**Finding the biaxial strain in the (11-20) plane that gives SiGe (wurtzite) the wanted mean nearest-neighbour distance**

I want to know at which biaxial strain in the (11-20) plane the mean nearest-neighbour distance of SiGe (wurtzite) comes to 2.3742 Å, within 0.0030 Å. To find out, I run LDA calculations in SIESTA. I can only run the calculation at the following settings: -2.4, -1.2, 0, +1.2 and +2.4 %.

I start with a run at 0 % and obtain 2.3919 Å.

My result is too high at this point. Since stretching a crystal usually moves its atoms apart, the next setting should be -2.4 %. It gives 2.3565 Å.

Fitting a straight line through the two latest runs, I estimate -1.2 %. At -1.2 %, the closest setting available, the value is 2.3726 Å.

This is within the tolerance, so the search ends here.